## Locating a desired volume per atom among crystals of space group P4/mmm

To find a crystal with a volume per atom of 24.0 Å³ (tolerance 0.7 Å³) among 13 crystals of space group P4/mmm, we calculated candidates individually with PBE in VASP.

Known values of the mean atomic mass for all candidates are given in the following table.

| candidate | mean atomic mass (u) |
|---|---|
| CsBa | 135 |
| Cd | 112 |
| Ga3SbN2 | 60 |
| Ca2SnN | 53 |
| Ta2H | 121 |
| LiGaO | 31 |
| YMgI2 | 92 |
| DyMgF | 69 |
| Si3P | 29 |
| Li4CF | 10 |
| GeSnTe2 | 112 |
| GeBiS2Br | 85 |
| BiS7 | 54 |

Among crystals of space group P4/mmm, a higher mean atomic mass has mostly gone with a larger volume per atom in earlier results. The search was guided by this relation.

1. For CsBa, the first candidate, the calculated volume per atom is 82.6 Å³.
2. Being too high, the value calls for a lower mean atomic mass. For Li4CF, with 10 u, the result is 10.6 Å³.
3. Assuming a linear relation between the last two points, the target corresponds to a mean atomic mass of roughly 33 u. Among the candidates left, LiGaO is closest at 31 u, and it yields 16.1 Å³.
4. Following the linear estimate of about 61 u for the mean atomic mass, the next candidate was Ga3SbN2 (60 u), which yields 15.4 Å³.
5. Against the expected trend, Ga3SbN2 moved the result further from the target. Since the mean atomic mass does not account for everything, we continued. With the value below the target, we turned to DyMgF, whose mean atomic mass is higher at 69 u, giving 22.9 Å³.
6. From the last two results, a straight line meets the target at a mean atomic mass of roughly 70 u. Among those left, GeBiS2Br is nearest with 85 u, and its result is 24.1 Å³.

Since its value matches the target of 24.0 Å³ within the tolerance, this crystal is the one that was looked for.